A formation energy of -0.276 eV/atom, to within 0.050 eV/atom, is sought among 14 crystals that contain boron. One candidate at a time is calculated with r2SCAN in the unnamed code.

Earlier calculations have given the mean nearest-neighbour distance for every candidate. These values are collected below.

| candidate | structure | mean nearest-neighbour distance (Å) |
|---|---|---|
| Al2GaB3As6 | P3m1 | 2.1990 |
| Rh2B | Pnnm | 2.0988 |
| AlGaBAs3 | P3m1 | 2.2677 |
| MgAl3B8 | Fmmm | 1.9487 |
| Nb3BC | Pmc2_1 | 2.1767 |
| VWB4 | Pmmm | 1.9304 |
| GaCu2BS4 | I-42m | 2.0791 |
| Ga2Ni6B | P-62m | 2.2374 |
| AlB2N3 | R3 | 1.6171 |
| ZrTi2NbB8 | Cmmm | 1.9764 |
| Fe3OsB8 | Amm2 | 1.8749 |
| Ga6Si2B | P-62m | 2.5541 |
| Ga4B2Sb3As3 | P3m1 | 2.3881 |
| AlBSb2 | R3m | 2.3939 |

For crystals that contain boron, a higher formation energy has mostly been found together with a larger mean nearest-neighbour distance in earlier results, and candidates are chosen on this basis.

The first candidate is AlB2N3, and its formation energy comes out as -1.107 eV/atom. As the value lies below the target, Rh2B is selected, having a larger mean nearest-neighbour distance of 2.0988 Å. It gives -0.296 eV/atom. The target, -0.276 eV/atom, is met by this crystal, which is therefore the one sought.